**Screening crystals with the zinc-blende structure for a chosen band gap**

Among 11 crystals with the zinc-blende structure, we seek one whose band gap is 1.50 eV, to within 0.06 eV. Each candidate is calculated in turn with PBEsol+SOC, using Elk 10.4.9. The structures on which these results rest had been relaxed with PBE beforehand. The mean atomic mass of each candidate is already known and is listed below.

```json
[
  {"candidate": "GaBi", "mean atomic mass (u)": 139.4},
  {"candidate": "GaP", "mean atomic mass (u)": 50.3},
  {"candidate": "SiPb", "mean atomic mass (u)": 117.6},
  {"candidate": "InAs", "mean atomic mass (u)": 94.9},
  {"candidate": "AlAs", "mean atomic mass (u)": 51.0},
  {"candidate": "AlP", "mean atomic mass (u)": 29.0},
  {"candidate": "AlN", "mean atomic mass (u)": 20.5},
  {"candidate": "TiGe", "mean atomic mass (u)": 60.2},
  {"candidate": "SiGe", "mean atomic mass (u)": 50.4},
  {"candidate": "InN", "mean atomic mass (u)": 64.4},
  {"candidate": "GaAs", "mean atomic mass (u)": 72.3}
]
```

Earlier results for crystals with the zinc-blende structure show that those with a higher mean atomic mass mostly have a smaller band gap. This guides the choice of the next candidate.

1. The search starts at AlN, whose calculated band gap is 3.17 eV.
2. As the result is too high, we proceed to GaAs, whose mean atomic mass of 72.3 u is higher. The calculation gives 0.00 eV.
3. The last two results suggest, on a straight line, a mean atomic mass of about 47.8 u. We therefore calculate GaP, whose mean atomic mass of 50.3 u is the closest remaining, and obtain 1.45 eV.

This crystal is therefore the one sought, and the search ends here.